**Which strain along [010] under uniaxial stress brings the volume per atom of Al2O3 (C2/m) to a set value?**

The task is to find the strain along [010] under uniaxial stress at which Al2O3 (C2/m) has a volume per atom of 9.631 Å³, within 0.004 Å³. Calculations with PBE in the unnamed code provide the answer. You can run the calculation only at -0.5, 0, +0.5 and +1 %.

Run one uses 0 % and returns 9.656 Å³. The current value is too high. From physics we know that stretching a crystal usually gives it more volume, so -0.5 % is the sensible next choice. It yields 9.629 Å³.

The value is within the tolerance, and the search ends after two runs. Exactly 9.631 Å³ corresponds to about -0.463 %, interpolated between the runs.